## A crystal with a given surface energy among films that contain magnesium

Which of 14 films that contain magnesium has a surface energy of 0.41 J/m², within 0.04 J/m²? The surface energy is calculated with HSE06 in the unnamed code, one candidate at a time. The mean nearest-neighbour distance of every candidate is already known from earlier calculations. The table lists these values.

```
candidate          crystal structure    film  mean nearest-neighbour distance (Å)
MgHgTe2(110)                   I-42d  13.7 Å                                2.773
MgZnTe2(110)                   I-42d  11.1 Å                                2.659
MgTe(11-20)                NiAs type   8.4 Å                                2.864
Sr2MgSb2(110)                 Cmc2_1   9.2 Å                                2.959
BaMgF4(010)                   Cmc2_1   7.3 Å                                2.075
Mg2C(111)               antifluorite  12.5 Å                                2.343
MgNiO3(0001)                     R-3   4.5 Å                                1.852
Mg3N2(11-20)                    R-3c   5.4 Å                                2.012
MgHgS2(010)                       Cm   6.2 Å                                2.421
Mg2Zn2HgSe5(100)               I-4m2   8.3 Å                                2.475
MgTiO3(11-20)                    R3c   5.1 Å                                1.844
Mg4VO5(001)                     I4/m   6.4 Å                                2.086
Mg2Cd3Te3Se2(010)                 Cm   4.5 Å                                2.603
Mg2ZnCd2S5(100)                 Imm2   6.0 Å                                2.398
```

Earlier results for films that contain magnesium show that those with a larger mean nearest-neighbour distance mostly have a lower surface energy. This guides the choice of the next candidate. The calculation for MgTe(11-20), the first candidate, gives 0.23 J/m². The value falls short of the target. A crystal with a smaller mean nearest-neighbour distance is next, MgHgTe2(110) with 2.773 Å, and it gives 0.23 J/m². Below the target: the next choice is Mg2Cd3Te3Se2(010), with a smaller mean nearest-neighbour distance of 2.603 Å, giving 0.26 J/m². Too low, so we move to a smaller mean nearest-neighbour distance. For Mg2Zn2HgSe5(100), with 2.475 Å, the result is 0.35 J/m². A straight line through the last two results puts the target at a mean nearest-neighbour distance of about 2.390 Å. Of the remaining candidates, Mg2ZnCd2S5(100) comes nearest, at 2.398 Å, and gives 0.53 J/m². From a straight line through the two latest results, the target lies at a mean nearest-neighbour distance of roughly 2.449 Å. We take MgHgS2(010), with 2.421 Å, and obtain 0.43 J/m². This crystal is the one sought, and the search ends.